At which biaxial strain in the (010) plane does the density of Ti3PtSi4 (Pm) come to 6.32 g/cm³, within 0.01 g/cm³? Calculations with PBE in VASP 6.6.1 are used to answer this. Runs are possible at -0.75, 0, +0.75 and +1.5 % only, so the answer has to be one of these settings.

The search begins at 0 %, with a result of 6.27 g/cm³.

The value so far is too low. Since stretching a crystal usually lowers its density, the next setting is -0.75 %, which gives 6.32 g/cm³. With this value inside the tolerance, the search stops after two runs.